This search looks among 16 films with (001) faces for an electron affinity of 3.33 eV within 0.10 eV. Each candidate is calculated in turn with HSEsol in VASP 6.6.1. The crystal structures used here had been relaxed beforehand with PBEsol. Earlier calculations already provide band gap for all candidates, summarised in this table.

| candidate | crystal structure | film | band gap (eV) |
|---|---|---|---|
| SnO2(001) | rutile | 8.0 Å | 2.1 |
| AlGaCu2O4(001) | Pnnm | 4.4 Å | 2.3 |
| Sr3Pb2S5(001) | – | 15 Å, Pb at the surface | 1.9 |
| PbS(001) | rock salt | 5.9 Å | 2.2 |
| SrInP(001) | – | 9 Å, In at the surface | 0.6 |
| SnSO(001) | P2_13 | 5.7 Å | 1.4 |
| TaAlTeO3(001) | – | 10 Å, Te at the surface | 0.6 |
| PbTe(001) | rock salt | 9.7 Å | 1.2 |
| HfO2(001) | P2_1/c | 10.3 Å | 5.3 |
| SnF2(001) | P2_12_12_1 | 16.3 Å | 4.3 |
| Sr2TiO4(001) | I4/mmm | 12.5 Å | 3.5 |
| InI(001) | – | 12 Å, In at the surface | 2.0 |
| SnPb2S3(001) | Immm | 12.4 Å | 1.0 |
| Sr3Zn2S5(001) | – | 15 Å, Zn at the surface | 1.0 |
| TiGe2O6(001) | C2 | 5.8 Å | 4.1 |
| HfTiO4(001) | P2/c | 7.6 Å | 3.8 |

For films with (001) faces, earlier results indicate that electron affinity mostly falls where band gap is larger. The search uses this to pick candidates. The search begins with TaAlTeO3(001), which gives 4.14 eV. Too high. Next is SnSO(001), whose band gap of 1.4 eV is larger, with a result of 5.37 eV. This moved away from the target. Clearly band gap is not the only factor, as SnSO(001) shows, and the search continues. Since the result is above the target, HfTiO4(001) is chosen next for its larger band gap of 3.8 eV. Its result is 3.30 eV. Being within the tolerance, this crystal concludes the search.